## Pressure needed to reach a target lattice parameter c in Mg2Cd4Te3Se3 (P3m1)

We look for the pressure at which the lattice parameter c of Mg2Cd4Te3Se3 (P3m1) equals 21.24 Å, allowing a tolerance of 0.04 Å. The answer comes from calculations with PET-OMAD-S in UPET 0.3.1. Keep in mind that runs exist only for 0, 1.5, 3 and 6 GPa, so the answer must be one of these settings.

A first calculation at 0 GPa yields 21.68 Å. The value so far is too high. Since pressure usually shortens the lattice parameters, the next setting to try is 3 GPa, which gives 21.26 Å. This is close enough to 21.24 Å to stop, after two runs in total.